### A target transverse speed of sound sought across crystals of space group P3m1

Out of 8 crystals of space group P3m1, the search looks for one with a transverse speed of sound of 1.786 km/s ± 0.080 km/s. Each candidate is calculated in turn with PET-OMat-S in UPET.

Values of mean nearest-neighbour distance from earlier calculations are available for all candidates and are shown here.

| candidate | mean nearest-neighbour distance (Å) |
|---|---|
| Ta2W3CN4 | 2.198 |
| LaZnAuSb2 | 2.811 |
| CrW3CN3 | 2.147 |
| BeCd5Te4Se2 | 2.686 |
| V3Al2WC2 | 2.213 |
| Mg2SeS | 2.500 |
| HfTiCN | 2.233 |
| Zr3TiRe8 | 2.746 |

For crystals of space group P3m1, earlier results indicate that mean nearest-neighbour distance and transverse speed of sound mostly move in opposite directions. Candidates with a larger mean nearest-neighbour distance are therefore expected to have a lower transverse speed of sound. Zr3TiRe8 is taken first. Its transverse speed of sound comes out as 2.073 km/s. As the result exceeds the target, the next candidate should have a larger mean nearest-neighbour distance. LaZnAuSb2, with 2.811 Å, yields 1.781 km/s. This crystal is the one that was sought, and the search ends here.